In this exercise, the biaxial strain in the (010) plane is varied until the density of IrRuO4 (Cmmm) lies within 0.01 g/cm³ of 9.06 g/cm³. The density is calculated with MACE-MPA-0 in MACE. Runs can only be set up at the following settings: -2.4, -1.6, -0.8 and 0 %.

A first calculation at 0 % yields 8.97 g/cm³. So far the result is too low, and it is known that stretching a crystal usually lowers its density. The search therefore continues with -1.6 % and obtains 9.15 g/cm³. The last two runs, joined by a straight line, point to about -0.80 %. At -0.8 %, the nearest setting available, the result is 9.06 g/cm³. Since this is within the tolerance, no further runs are needed. In total the search took three runs.